## Which of the crystals that contain yttrium has the wanted formation energy

The task is to find which of 14 crystals that contain yttrium has a formation energy of -1.06 eV/atom, to within 0.05 eV/atom. We work through the candidates one by one. The calculations use PET-OMat-S in UPET 0.3.1. We already have the mean nearest-neighbour distance for each candidate from earlier calculations. Here they are.

| candidate | mean nearest-neighbour distance (Å) |
|---|---|
| Lu3YNi4Sb4 (P-43m) | 2.711 |
| YAlGe (Cmcm) | 2.805 |
| YSc2N3 (I4/mmm) | 2.233 |
| YGa3Te4 (I422) | 2.946 |
| YInN2 (P4/mmm) | 2.409 |
| LaYCo4Au4As4 (Pm) | 2.538 |
| YSc4Al2N7 (Cm) | 2.111 |
| YAl2N3 (Cmc2_1) | 1.960 |
| YScInN3 (Imm2) | 2.310 |
| YSc2Al3N6 (Cm) | 2.097 |
| YSc2Ga2N5 (R3m) | 2.234 |
| Y2In3BAs6 (Cm) | 2.512 |
| YScGaN3 (P3m1) | 2.265 |
| YAl2N3 (P-3m1) | 2.150 |

For crystals that contain yttrium, earlier results show that the mean nearest-neighbour distance and the formation energy mostly rise together. So a larger mean nearest-neighbour distance points to a higher formation energy. I chose candidates with this in mind.

The search begins with Lu3YNi4Sb4. Its formation energy is -0.89 eV/atom. The result is above the target. The next candidate should have a smaller mean nearest-neighbour distance. We choose LaYCo4Au4As4, at 2.538 Å. It gives -0.33 eV/atom. The result for LaYCo4Au4As4 moved away from the target. This goes against the rule of thumb. So mean nearest-neighbour distance is not all that counts. We continue the search. Since the result is too high, we look for a smaller mean nearest-neighbour distance. YSc2Al3N6 has 2.097 Å. Its result is -1.43 eV/atom. A straight line through the last two results puts the target at a mean nearest-neighbour distance of about 2.245 Å. Of the crystals left, YSc2Ga2N5 comes closest, at 2.234 Å. It gives -1.09 eV/atom. This is within the tolerance of the target. So this is the crystal we were looking for.